At which biaxial strain in the (001) plane does the volume per atom of Cu2ZnSnSe4 (I-4) come to 23.36 Å³, within 0.03 Å³? We answer this with PET-MAD-S 1.6 calculations in UPET. Calculations are available only at -2, -1, 0, +1 and +2 %.

We begin at 0 %, which gives 23.19 Å³.

It is known that stretching a crystal usually gives it more volume. As the result was too low, the search moved to +1 % and obtained 23.35 Å³. With this, the search for 23.36 Å³ is complete after two runs.